**Adjustment of strain along [001] under uniaxial stress to reach a set density for Ti2Ni (Fd-3m)**

Calculations with MEAM in LAMMPS 22 Jul 2025 were used to find at which strain along [001] under uniaxial stress the density of Ti2Ni (Fd-3m) came to 5.640 g/cm³, within 0.005 g/cm³. Only the settings -2.4, -1.2, 0, +1.2 and +2.4 % were open to calculation.

Starting at 0 %, the calculation returned 5.686 g/cm³. +1.2 % was tried next and gave 5.664 g/cm³. It had been chosen because the value was too high and because stretching a crystal usually lowers its density. A linear estimate from the last two runs gave about +2.5 %, and the calculation was therefore made at +2.4 %, the nearest setting, yielding 5.637 g/cm³. The target of 5.640 g/cm³ was thereby met within the tolerance, and the search ended after three runs.